# Dependence of the density of KI (rock salt) on share of I replaced by H

The aim is to find the share of I replaced by H at which the density of KI (rock salt) reaches 2.8 g/cm³, within 0.1 g/cm³. This is determined by calculations with PBEsol in VASP 6.6.1. Runs can be carried out at 0, 25, 50, 75 and 100 % and at no other settings.

At 100 %, the first calculation yielded 1.5 g/cm³. A value that was too low was obtained with the first run, which used an extreme setting. Settings on one side only are left to be tried. 75 % was run next and yielded 1.9 g/cm³. A straight line through the last two runs reaches the target at about 19 %. The nearest available setting, 25 %, gave 2.8 g/cm³. With this result inside the tolerance, the search was concluded after three runs.